# Screening crystals that contain sulfur for a target effective electron mass

Which of 10 crystals that contain sulfur has an effective electron mass of 0.205 mₑ, within 0.020 mₑ? The candidates were calculated one at a time with r2SCAN+D3(BJ) in VASP to answer this. Known from earlier work, the minimum direct gap of each candidate appears in the table below.

| candidate | structure | minimum direct gap (eV) |
|---|---|---|
| Mo4TeSe4S3 | Cm | 1.1 |
| In8TeSe4S3 | P3m1 | 0.6 |
| In6TeSe2S3 | Cm | 1.0 |
| HgS | P3_221 | 1.7 |
| HfSnS4 | P3m1 | 2.1 |
| GaIn3S4 | P3m1 | 1.3 |
| Ga3InSe3S | P3m1 | 1.1 |
| HfPtSe2S2 | Pm | 1.0 |
| Si3GeS8 | I-42m | 1.8 |
| Zn3Bi2S2Cl8 | C2/m | 3.2 |

Earlier results for crystals that contain sulfur show that those with a larger minimum direct gap mostly have a larger effective electron mass, and this guided the choice of candidates.

The first candidate is Zn3Bi2S2Cl8, whose effective electron mass comes out as 0.776 mₑ.

To bring the value down, the search moves to a smaller minimum direct gap and takes GaIn3S4 (1.3 eV), which gives 0.193 mₑ.

This crystal meets the target within the tolerance and ends the search.